MgF2 (rutile) and the strain along [001] under uniaxial stress needed for a target minimum direct gap

At which strain along [001] under uniaxial stress does the minimum direct gap of MgF2 (rutile) reach 6.898 eV, within 0.009 eV? Calculations with PBE+D3(BJ) in VASP 6.6.1 answer this. Each candidate setting must come from this list: -2, -1, 0, +1 and +2 %.

At 0 %, the calculation returns 6.998 eV. We are above the target but cannot yet tell which way to move, so the next run uses -1 % and returns 7.044 eV.

A linear estimate from the last two results points to about +2.2 %. We run the closest setting, +2 %, and get 6.904 eV. That is within the tolerance, so the search stops here.